**Search over pressure for a target volume per atom in Al3Pt2 (P-3m1)**

At what pressure does the volume per atom of Al3Pt2 (P-3m1) come to 14.397 Å³, within 0.070 Å³? To answer this, we carried out PBEsol calculations with VASP 6.6.1. Runs could be performed only at 0, 5, 10 and 20 GPa.

A first run at 0 GPa gives 15.865 Å³. Our value is too high. We know that pressure lowers the volume per atom, so the next setting to try is 5 GPa, and it yields 15.424 Å³. A straight line through the last two runs reaches the target at about 16.6 GPa. The nearest available setting is 20 GPa, which gives 14.405 Å³. With this, the target of 14.397 Å³ is met within the tolerance, and the search is finished after three runs.

To make the procedure easier to follow, the runs described above are listed here in the order they were made.

| pressure (GPa) | volume per atom (Å³) |
|---|---|
| 0 | 15.865 |
| 5 | 15.424 |
| 20 | 14.405 |